# Screening crystals that contain hafnium for a target density

The task is to find, among 11 crystals that contain hafnium, a crystal whose density is 10.08 g/cm³ to within 0.20 g/cm³. Each candidate is calculated separately using MACE with MACE-MPA-0. The mean atomic mass of each candidate is already known and is listed below.

| candidate | structure | mean atomic mass (u) |
|---|---|---|
| ZrHf2SnO8 | P1 | 57.91 |
| Zr4Hf2C3N3 | C2/m | 66.66 |
| ZrHf2VN4 | Pmm2 | 69.40 |
| HfWSi4 | P2/c | 79.11 |
| ZrHfN2 | P4/nmm | 74.43 |
| Hf2Ti3N5 | I4/mmm | 57.06 |
| ZrHf2GeO8 | R3m | 54.07 |
| HfGeO4 | C2/m | 52.52 |
| SrCaHfMnO6 | Pmmm | 45.71 |
| HfTiCN | P4/mmm | 63.09 |
| MgHfCu2S4 | P-3m1 | 57.27 |

Earlier results for crystals that contain hafnium show that those with a higher mean atomic mass mostly have a higher density, and I used this to guide my choice. Starting with ZrHfN2, I get 10.34 g/cm³ for the density. The value is above the target. I therefore chose ZrHf2VN4, with its lower mean atomic mass of 69.40 u, and got 10.21 g/cm³. I therefore ended the search here, since this is the crystal I set out to find.